For BaCl2 (Pnma), a mean nearest-neighbour distance of 3.331 Å is wanted, within 0.020 Å. The share of Cl replaced by I that gives it is found from LDA calculations in the unnamed plane-wave code. Only the settings 0, 12.5, 62.5, 87.5 and 100 % are available for runs.

The first run is made at 100 %. It gives 3.417 Å. Too high a value was returned by the first run. That run had been made at an extreme setting. For this reason the remaining candidates all lie on one side, and 62.5 % is taken next. The result is 3.185 Å. By a linear estimate, about 86 % is needed. This is rounded to 87.5 %. There, 3.334 Å is obtained. This is within the tolerance, and the search ends.